# Ionisation energy across films with (10-10) faces and the search for a target value

The question here is which of 12 films with (10-10) faces has an ionisation energy of 4.9 eV, within 0.1 eV. The ionisation energy is calculated with PBEsol in GPAW, one candidate at a time. These values were computed on structures that had already been relaxed with PBE.

For reference, these are the band gaps of the candidates, known from earlier calculations:

```
candidate        crystal structure                     film  band gap (eV)
Zn4S3O(10-10)                    –   13 Å, O at the surface            1.5
CuCl(10-10)               wurtzite                   16.6 Å            0.6
Ga3InN4(10-10)                   –  11 Å, In at the surface            0.4
CdTe(10-10)                      –  12 Å, Te at the surface            1.2
Li4Cl3F(10-10)                   –   14 Å, F at the surface            5.7
CsInI2(10-10)                P-3m1                    4.5 Å            2.3
ScGa3N4(10-10)                   –  11 Å, Sc at the surface            1.4
GaAs(10-10)               wurtzite                   17.5 Å            0.6
CdSe(10-10)               wurtzite                   15.2 Å            0.9
Sc2GaN3(10-10)               P-3m1                    5.5 Å            2.0
Cd3Te2Se(10-10)                  –  12 Å, Se at the surface            1.1
HfTiC2(10-10)                 R-3m                    3.7 Å            0.4
```

In earlier results for films with (10-10) faces, the ones with a larger band gap were mostly also the ones with a higher ionisation energy, and that guided the order of the search.

1. The first calculation, for Li4Cl3F(10-10), gave 7.0 eV.
2. The value is too high, so the next choice was Sc2GaN3(10-10), whose band gap is smaller at 2.0 eV. It came out at 5.4 eV.
3. A linear estimate from the last two results points to a band gap of about 0.8 eV. I took CdSe(10-10), the nearest of those left with 0.9 eV, and got 5.7 eV.
4. The result for CdSe(10-10) did not follow the rule of thumb and moved away from the target. The band gap is clearly not the only thing that matters, so I kept going. Since the result is above the target, I moved to a smaller band gap and took Ga3InN4(10-10) (0.4 eV), which gave 4.9 eV.

Since that is close enough to 4.9 eV, this crystal is the one the search was meant to find, and the search ends after four runs.